Runs with MACE-MPA-0 in MACE determine at which share of Ti replaced by Sn the volume per atom of ZrTiO4 (Pmma) comes to 12.57 Å³, within 0.05 Å³. Results can be obtained for 0, 25, 50, 75 and 100 %, but not for intermediate or other settings.

The run at 100 % comes first and gives 12.98 Å³. With the value of the first run too high at the extreme setting, the search can proceed in one direction only. It continues with 75 %, giving 12.77 Å³. A linear estimate from the last two runs gives about 51 %. The closest setting available is 50 %, which yields 12.54 Å³. The result meets the target of 12.57 Å³ within tolerance, so the search stops here, after three runs.